**Finding the biaxial strain in the (001) plane at which ZrHf2CN2 (Imm2) reaches a chosen density**

Calculations with PET-OMAD-S in UPET 0.3.1 are used to find out which biaxial strain in the (001) plane brings the density of ZrHf2CN2 (Imm2) to 11.146 g/cm³, to within 0.020 g/cm³. Calculations can only be carried out at the following settings: -1, 0, +1 and +2 %.

The value at 0 %, the first setting tried, is 11.447 g/cm³.

At this stage the value is too high. Since stretching a crystal usually lowers its density, the search moved to +1 %, and the calculation there gave 11.289 g/cm³.

A straight line through the last two runs reaches the target at about +1.9 %. The nearest setting available is +2 %, which gives 11.134 g/cm³.

The result is within the tolerance, so the search is complete after three runs.